## The minimum optical phonon frequency of crystals of space group R-3 and a search for a target value

Among 9 crystals of space group R-3, I look for one with a minimum optical phonon frequency of 56.4 cm⁻¹, allowing 2.0 cm⁻¹ either way. Each candidate is calculated separately with rVV10 in the unnamed code.

For each candidate, the mean nearest-neighbour distance is known from earlier calculations and is given here.

| candidate | mean nearest-neighbour distance (Å) |
|---|---|
| SiBiTe3 | 2.65 |
| ScSiSe3 | 2.40 |
| Li2ReCl6 | 2.41 |
| Au2ReCl6 | 2.42 |
| SiSbTe3 | 2.64 |
| Cu2ReCl6 | 2.27 |
| ZrCu2Cl6 | 2.29 |
| Ag2ReCl6 | 2.44 |
| FeBr3 | 2.48 |

Within crystals of space group R-3, the earlier data show that a larger mean nearest-neighbour distance usually means a lower minimum optical phonon frequency. This guides which crystal I look at next.

For SiSbTe3, the first crystal I calculate, the result is 35.1 cm⁻¹. That is too low, so I turn to a crystal with a smaller mean nearest-neighbour distance: FeBr3, whose mean nearest-neighbour distance is 2.48 Å. It gives 56.8 cm⁻¹. This candidate is the one I wanted, found after two runs.